The task was to determine at which pressure Ca2GeSnF8 (P4mm) has a band gap of 3.34 eV to within 0.01 eV. I answered it with LDA runs in SIESTA 5.4.2. The available settings are limited to 0, 1, 2, 3 and 4 GPa, and I have no runs at any other value.

The first run, at 3 GPa, gave 3.28 eV. With the value too low and only one run done, I chose 4 GPa as a probe. It gave 3.22 eV. A straight line through the last two runs reaches the target at about 2.0 GPa. The nearest available setting is 2 GPa, which gave 3.34 eV. The result lies within the tolerance of the target, so no further runs are needed.

For reference, I collect every run from this section below, in the order they were carried out.

```
pressure (GPa)  band gap (eV)
3                        3.28
4                        3.22
2                        3.34
```